The aim here is to find the share of P replaced by As at which CaAgP (P-62m) has a lattice parameter a of 6.93 Å, to within 0.01 Å, using PBEsol in Quantum ESPRESSO 7.5. We can run calculations at 0, 33.3, 66.7, 83.3 and 100 %, and at no other settings.

The first run, at 100 %, gives 7.11 Å.

With the first run already at an end of the range and its value too high, there was just one direction left to go. Moving that way to 66.7 % gave 7.04 Å.

A straight line through the last two runs reaches the target at about 14 %. The nearest available setting is 0 %, which gives 6.92 Å.

This meets the tolerance, and the search ends here, having taken three runs in total.

Here are all of the runs from this part, in the order in which they were made.

<table>
<tr><th>share replaced (%)</th><th>a (Å)</th></tr>
<tr><td>100</td><td>7.11</td></tr>
<tr><td>66.7</td><td>7.04</td></tr>
<tr><td>0</td><td>6.92</td></tr>
</table>